Among 11 crystals that contain cadmium, we want one with a minimum direct gap of 0.57 eV, accepting a deviation of up to 0.08 eV. The candidates are run one by one with LDA (VWN) in FLEUR MaX-R8.1. We did not relax the structures with the same method. They had been relaxed with PBEsol before these calculations.

The candidates and their known mean atomic mass are listed in the table.

| candidate | structure | mean atomic mass (u) |
|---|---|---|
| Zn2CdS3 | I-4m2 | 56.56 |
| ZnCd3Se2S2 | Cmm2 | 78.08 |
| Mg3CdTeS3 | P3m1 | 51.14 |
| ZnCd2F6 | P-3m1 | 44.91 |
| Mg2CdO3 | Immm | 34.84 |
| CdCl2 | Pnnm | 61.10 |
| ZnCd5Te6 | R3 | 116.09 |
| ZnCd3F8 | Cmmm | 46.22 |
| CdZnS2 | P3m1 | 60.48 |
| CdSe2 | Pa-3 | 90.12 |
| CdPbTeS | P3m1 | 119.82 |

A useful guide comes from earlier results for crystals that contain cadmium: where the mean atomic mass is higher, the minimum direct gap is mostly smaller.

1. For the first candidate, Mg2CdO3, the result is 2.49 eV.
2. Since the value is too high, we picked CdSe2, which has a higher mean atomic mass of 90.12 u. The result is 0.66 eV.
3. That is too high, so the next candidate should have a higher mean atomic mass. We chose ZnCd5Te6, whose mean atomic mass is 116.09 u, and it gives 0.58 eV.

This is within the tolerance, so this crystal is the one sought.